Which share of Ga replaced by In brings the lattice parameter c of Ga2C3N6 (R-3c) to 28.3193 Å? We accept results within 0.0500 Å. Each run is done with Quantum ESPRESSO 7.5 at the PBEsol level. The list of possible settings is fixed: 0, 25, 50, 75 and 100 %. Runs at other settings are not possible.

At 75 %, the first calculation gives 28.6788 Å. We are above the target. With one point the direction is unclear, so the next run is at 50 %. It yields 28.3281 Å. That is within the tolerance of the target. The search ends here.